Target density for Ga5SbAs2P2 (R3m): scan of biaxial strain in the (10-10) plane

Calculations with PBE in VASP determine the biaxial strain in the (10-10) plane that brings the density of Ga5SbAs2P2 (R3m) to 4.856 g/cm³ within 0.010 g/cm³. Calculations can be run at -2.4, -1.6, -0.8 and 0 % and at no other settings.

At -1.6 % the value is 4.876 g/cm³. As stretching a crystal usually lowers its density, a value that is too high points to -0.8 %. That run gives 4.819 g/cm³. Neither -1.6 % nor -0.8 %, the two settings whose results enclose 4.856 g/cm³, is within tolerance. -1.6 % is closer, giving 4.876 g/cm³. A straight line between them places the target at approximately -1.32 %.